# ZnH6C2 (P2_1/c): finding the pressure that gives a chosen band gap

We want to find the pressure at which ZnH6C2 (P2_1/c) has a band gap of 5.69 eV, allowing a tolerance of 0.03 eV. The calculations use HSE12 in the unnamed code. The geometries were taken from an earlier relaxation with HSE06+D3. The calculations are restricted to the following settings: 0, 2, 4 and 8 GPa.

Starting at 0 GPa, we obtain 5.95 eV. With the first run at the extreme setting and its value too high, there is no room to move outward. The search proceeds with 4 GPa and obtains 5.53 eV. Based on a linear estimate through the last two runs, the target should lie at about 2.5 GPa. At 2 GPa, the nearest available setting, the result is 5.70 eV. The result is close enough to the target of 5.69 eV, and the search stops after three runs.